Calculations with LDA in CP2K were run to find the strain along [010] under uniaxial stress that brought the maximum atomic spin moment of Cr2AsP (Pmn2_1) to 0.937 μB within 0.010 μB. The geometries used were taken from prior relaxations with PBE. No runs could be made outside the settings 0, +1, +2 and +3 %.

The first run, at 0 %, gave 0.826 μB. Since the first run was already at the limit of the range and gave too low a value, the remaining settings all lay in one direction. +2 % was selected next. Result: 1.000 μB. A linear estimate from the last two results put the target at about +1.3 %. The run was made at +1 %, the closest setting, and gave 0.931 μB. The tolerance was met, and the search ended here.

All runs from the steps above were collected in the table below, earliest first.

```
strain (%)  max. spin moment of an atom (μB)
0                                      0.826
2                                      1.000
1                                      0.931
```